Calculations with rVV10 in the unnamed plane-wave code are used to determine the share of Ge replaced by Li at which the distance to the site's neighbours of ScGe2SbTe5 (P3m1) equals 3.0264 Å, within 0.0020 Å. Runs can be performed at 0, 7.14, 12.5 and 25 %, and at no other setting.

The search starts at 25 %, with a result of 3.0040 Å. The first run used the extreme setting at one end of the available range, and its value was already too low. Only settings on one side of it could therefore raise the value, and the next run used 12.5 %, which gave 3.0126 Å. Not far enough yet, though in the right direction. At 7.14 %, further along, the result is 3.0262 Å. The result agrees with the target of 3.0264 Å within the tolerance, so no further runs were made.